For HfS2 (CdI2 type), which number of layers gives an ionisation energy of 6.573 eV, to within 0.006 eV? Calculations with rev-vdW-DF2, run in CP2K, will tell us. The geometries come from an earlier relaxation with PBE+D3(BJ). The set of available settings is limited to 1, 2, 3 and 5 layers.

A first run at 5 layers yields 6.449 eV. At the extreme setting the value is too low. With no setting further out to try, the search has to continue on the opposite side, and 3 layers is the next candidate. Its result is 6.526 eV. Not far enough yet, so the next run goes further, to 1 layer. The result is 6.571 eV. The target of 6.573 eV is met within the tolerance, and the search ends here.